Target: a density of 6.82 g/cm³ for BaZr2PbO6 (Pmm2), within 0.01 g/cm³. Parameter: biaxial strain in the (001) plane. Method: PET-MAD-S 1.6 in UPET. Calculations are available only at the following settings: 0, +1, +2 and +3 %.

A first calculation at 0 % yields 7.01 g/cm³. Given that the present value is too high and that stretching a crystal usually lowers its density, the appropriate next setting is +1 %. It gives 6.92 g/cm³.

A straight line through the last two points meets the target at about +2.1 %, so the next run is at +2 %, the nearest available setting. It gives 6.82 g/cm³. The result is within the tolerance, so no further runs are needed. Total: three runs.